A search among crystals with the cubic Laves structure for a given maximum zone-centre phonon frequency without LO shift

It is asked which of 11 crystals with the cubic Laves structure has a maximum zone-centre phonon frequency without LO shift of 66 cm⁻¹, within 9 cm⁻¹. The maximum zone-centre phonon frequency without LO shift is calculated with MACE-MPA-0 in MACE 0.3.16 for one candidate at a time. Earlier calculations provide the bulk modulus for every candidate. These values are collected in the following table.

```
candidate,bulk modulus (GPa)
V2Mo,211
KSb2,35
CsZn2,10
ZrCr2,189
ThPt2,173
NaBi2,31
V2W,219
KAs2,52
ThNi2,108
NbZn2,148
TiZn2,121
```

The choice is guided by a trend seen in earlier results for crystals with the cubic Laves structure: among them, a higher bulk modulus mostly goes with a higher maximum zone-centre phonon frequency without LO shift.

The search begins with ZrCr2, and its maximum zone-centre phonon frequency without LO shift is found to be 318 cm⁻¹. Since the value exceeds the target, a candidate with a lower bulk modulus is chosen, namely CsZn2 (10 GPa). The calculation yields 68 cm⁻¹. The target of 66 cm⁻¹ is met within the tolerance, and the search among the crystals ends here.